Exercise: at which share of Ba replaced by Sr does the density of Ba (bcc) reach 3.541 g/cm³, within 0.060 g/cm³? We answer this with PET-OMAD-S calculations in UPET. Consider only 0, 25, 50, 75 and 100 %, since runs at any other setting are not possible here.

The first run, at 100 %, gives 2.850 g/cm³.

The first value is too low, and it was obtained at an end of the range. Only one direction is left. Setting 50 % gives 3.376 g/cm³.

A straight line through the last two runs reaches the target at about 34 %. The nearest available setting is 25 %, which gives 3.689 g/cm³.

No available setting meets the tolerance. The target 3.541 g/cm³ falls between the results for 25 % and 50 %, which are adjacent settings. The closest result is 3.689 g/cm³, at 25 %. A straight line between the two results gives about 37 % for the target.